I want to find the share of Se replaced by S at which GaCuSe2 (I-42d) has a band gap of 1.85 eV, within 0.04 eV. For this, I run HSE06 calculations in the unnamed plane-wave code. The protocol allows runs at 0, 25, 50, 75 and 100 % and at no other settings.

My first calculation is at 50 %, with a result of 1.73 eV. With the value below the target and only one run done, I probe at 0 %. The result is 1.36 eV. From a straight line through the last two results, I expect the target near 66 %. At 75 %, the nearest setting I can use, the result is 1.94 eV. No available setting meets the tolerance. The target of 1.85 eV lies between the results for 50 % and 75 %, which are neighbouring settings, but neither result is close enough. The closer of the two is 75 %, at 1.94 eV. A straight line between the two results reaches 1.85 eV at about 64 %.